Which of 14 crystals of space group I4/mmm has a mean nearest-neighbour distance of 2.7324 Å, within 0.0200 Å? The mean nearest-neighbour distance is calculated for one candidate at a time with PBEsol in the unnamed code. The mean atomic mass of each candidate is already known and is listed below.

| candidate | mean atomic mass (u) |
|---|---|
| ZrNb3N4 | 53.25 |
| Pt3Re | 192.86 |
| ZrHf3N4 | 85.34 |
| Ir2Si2Ge | 102.65 |
| SrCu2S2 | 55.77 |
| Mn2CoNi12Pt | 66.76 |
| CaCu2S2 | 46.26 |
| BaCu2S2 | 65.71 |
| V2Ga | 57.20 |
| CaFe2As2 | 60.32 |
| Y2BiO2 | 83.76 |
| CoAgSn | 95.17 |
| YRu2Ge2 | 87.26 |
| Ca2VO4 | 27.87 |

For crystals of space group I4/mmm, earlier calculations indicate that the mean nearest-neighbour distance is mostly larger where the mean atomic mass is higher. The selection of candidates follows this trend. The search begins with CaCu2S2, which gives 2.4920 Å. The result falls short of the target. The next candidate is therefore Ir2Si2Ge, whose mean atomic mass is higher at 102.65 u, and it yields 2.4992 Å. With the result below the target, Pt3Re follows, having a mean atomic mass of 192.86 u, which is higher. Its result is 2.7323 Å. As the value meets the target of 2.7324 Å within the tolerance, the search ends with this crystal.